### Density of SnS2 (P6_3mc) as a function of biaxial strain in the (0001) plane

The goal is a density of 4.455 g/cm³ for SnS2 (P6_3mc), within 0.008 g/cm³. The setting varied is the biaxial strain in the (0001) plane. Calculations use r2SCAN+D3(BJ) in VASP. Runs are possible only at the following settings: -1, 0, +1 and +2 %.

At 0 %, the first run gives 4.403 g/cm³. The value so far is too low. Since stretching a crystal usually lowers its density, the next setting is taken from the side this points to. That setting is -1 %. It gives 4.458 g/cm³. The result is close enough to the target. The search finishes after two runs.